At which biaxial strain in the (110) plane does the maximum zone-centre phonon frequency without LO shift of AlP (zinc blende) reach 448.50 cm⁻¹, within 1.00 cm⁻¹? Calculations with PBEsol in GPAW answer this. Runs are available only at -1.6, -0.8, 0, +0.8 and +1.6 %.

A first calculation at 0 % yields 434.86 cm⁻¹.

The first value falls short of the target. A run at +0.8 % is needed to show the direction and yields 430.39 cm⁻¹.

A linear estimate from the last two results puts the target near −2.44 %. The closest setting is −1.6 %, which gives 448.63 cm⁻¹.

This lies within the tolerance of the target, so the search ends.